## Target Debye temperature: a search among crystals that contain phosphorus

The aim is to find, among 11 crystals that contain phosphorus, one with a Debye temperature of 353.25 K within 5.00 K. Candidates are calculated one by one using PET-OMat-S in UPET.

Each candidate's volume per atom has already been calculated. The values are summarised in the table below.

| candidate | structure | volume per atom (Å³) |
|---|---|---|
| Ga2In2SbP3 | Amm2 | 25.8 |
| Al5InAs3P3 | Cm | 23.0 |
| YP | rock salt | 22.8 |
| WP2 | P-6m2 | 16.8 |
| GaIn3P4 | Amm2 | 25.0 |
| Al2AsP | P-4m2 | 22.2 |
| GaIn2P3 | P3m1 | 24.6 |
| Nb3AsP2 | Cc | 16.7 |
| Al2In3P5 | R3m | 24.1 |
| Al3Ga2InP6 | Cm | 21.7 |
| Ga6P5N | P31m | 19.1 |

For crystals that contain phosphorus, earlier calculations indicate that a lower Debye temperature mostly accompanies a larger volume per atom. The candidates are ranked accordingly.

1. The first candidate is GaIn3P4, with a calculated Debye temperature of 308.25 K.
2. The result lies below the target. We therefore move to a smaller volume per atom and try Al5InAs3P3 (23.0 Å³), which gives 398.04 K.
3. A linear estimate from the last two results suggests a volume per atom of roughly 24.0 Å³. The nearest remaining candidate is Al2In3P5, at 24.1 Å³, which yields 351.29 K.

As this falls within the tolerance, the search ends with this crystal after three runs.